## Screening of crystals of space group P-4m2 for a target elastic constant C12

One of 12 crystals of space group P-4m2 is to be identified whose elastic constant C12 comes to 22.70 GPa, within 2.00 GPa. The candidates are calculated in turn with LDA in VASP 6.6.1.

Values of the volume per atom are available for every candidate from prior calculations. They are given in the table.

```
candidate  volume per atom (Å³)
MgHgSe2                    26.7
MgZn2CdO4                  12.4
GaInP2                     22.1
HgCdSe2                    27.8
Al2PN                      14.5
CdHgS2                     24.4
GaInN2                     13.0
InBN2                       9.7
Al3GaSb4                   28.6
GePb2C                     24.5
GaAlN2                     10.7
SiPbS4                     22.4
```

Among crystals of space group P-4m2, a larger volume per atom has mostly gone with a lower elastic constant C12 in earlier results, and the choice is made accordingly.

Starting with GaInP2, one obtains 32.69 GPa. The value lies above the target. Choosing a larger volume per atom, the next candidate is GePb2C at 24.5 Å³, giving 78.60 GPa. Contrary to expectation, the calculation for GePb2C moves the result away from the target. The volume per atom is therefore not decisive by itself. The search is continued. Being above the target, the result points to a crystal with a larger volume per atom. For HgCdSe2, with 27.8 Å³, the calculation gives 37.58 GPa. Too high a result calls for a larger volume per atom. The candidate Al3GaSb4, at 28.6 Å³, gives 23.93 GPa. The crystal thus meets the target of 22.70 GPa, and no further candidate is examined.